For Al2CuRh (P4/mmm), the question is at which biaxial strain in the (001) plane the strain normal to the plane reaches -1.2 %, within 0.3 %. Calculations with PBEsol in VASP answer it one run at a time. It helps to keep in mind that the calculations cover just -2, -1, +1 and +2 %, and nothing beyond these settings.

Starting at -1 %, the calculation returns 1.4 %. With the current result too high, physics offers a clear hint: a crystal that is stretched in a plane usually gets thinner across it. Following that hint, the search moves to +2 %, which gives -2.5 %.

The last two points, joined by a straight line, suggest about +1.0 %. So the next run is at +1 %, the nearest setting, with a result of -1.3 %. With this, the target of -1.2 % is met within the tolerance, and no further runs are needed.